We look for the biaxial strain in the (111) plane at which MnCo (CsCl type) has a maximum atomic spin moment of 2.695 μB. A difference of 0.007 μB is allowed. The runs use PBEsol in FLEUR. The available settings are -3, -1.5, 0, +1.5 and +3 %. Runs at any other setting are not possible.

Our first calculation is at 0 %. It yields 2.647 μB. This lies below the target. A second run at -3 % shows the direction. It gives 2.581 μB. The linear estimate from the last two runs is about +2.2 %. The closest setting we can use is +1.5 %. There the result is 2.682 μB. We moved the right way but not far enough. At +3 % we get 2.718 μB. We end with the pair +1.5 % and +3 %. They are neighbours, and their results lie on either side of 2.695 μB. Neither is within the tolerance. The closer one is +1.5 %, at 2.682 μB. Along a straight line between the two results, the target would be reached at about +2.0 %.